Biaxial strain in the (001) plane required for a target in-plane stress in SiGe2SnO8 (C2/m)

The aim is to find the biaxial strain in the (001) plane at which SiGe2SnO8 (C2/m) has an in-plane stress of 6.0 GPa, to within 1.0 GPa. Calculations were performed with LDA using the unnamed plane-wave code. The search is restricted to the computed settings, namely -3, -1.5, +1.5 and +3 %.

The run at +3 %, the first of the series, gives 11.7 GPa. As more stretching needs more tensile stress, and the value obtained so far was too high, the search continued with -1.5 %. The result was -6.2 GPa. On a straight line through the last two results, the target lies at approximately +1.6 %. At +1.5 %, the closest available setting, the value is 6.0 GPa. The search therefore ends, having required three runs in total.

The runs described above are listed in the table below in the order in which they were carried out.

```
strain (%)	in-plane stress (GPa)
3	11.7
-1.5	-6.2
1.5	6.0
```